### Finding the thickness of a hydrogen-capped film with (111) faces at which Si (diamond) reaches a target minimum direct gap

The question here is at which thickness of a hydrogen-capped film with (111) faces the minimum direct gap of Si (diamond) reaches 1.654 eV, within 0.009 eV. Calculations with PBEsol in GPAW 26.7.0 are used to answer it. Only the settings 9.4, 12.6, 15.7 and 18.8 Å were available for the runs.

The first run, at 18.8 Å, gives 1.565 eV. Because the opening run already used the outermost setting and came out too low, the search could move in one direction only. The next run used 12.6 Å, with the result 1.657 eV. With this value inside the tolerance, the search is complete after two runs.